Mg2GeSnP4 (I-4): the share of P replaced by As that gives a chosen maximum zone-centre vibration frequency

Calculations with PBEsol in the unnamed code are used to find the share of P replaced by As that brings the maximum zone-centre vibration frequency of Mg2GeSnP4 (I-4) to 290.8 cm⁻¹, within 4.0 cm⁻¹. Calculations can be done at 0, 25, 50, 75 and 100 % and at no other setting.

The search begins at 50 %, with a result of 356.1 cm⁻¹.

This is too high, and one run does not show which way to go, so a second run is made at 75 %. It gives 352.4 cm⁻¹.

The direction was right, but the step was too short. A run further on, at 100 %, gives 291.4 cm⁻¹.

This is within the tolerance, and the search ends.